Matching a target maximum atomic spin moment in Mn2Ge (P6_3/mmc) through the share of Ge replaced by As

At what share of Ge replaced by As does Mn2Ge (P6_3/mmc) get a maximum atomic spin moment of 2.08 μB, within 0.01 μB? Calculations with PBEsol in the unnamed plane-wave code answer that. Keep in mind that calculations could only be done for 0, 8.33, 16.67 and 25 %.

The first run, at 0 %, gives 2.16 μB. With the first run at the end of the range already too high, the search could only move one way. Running 8.33 % gave 2.12 μB.

The last two results, joined by a straight line, hit the target at roughly 16.7 %. So next is 16.67 %, giving 2.09 μB. With that, the target is met within tolerance and no further runs are needed.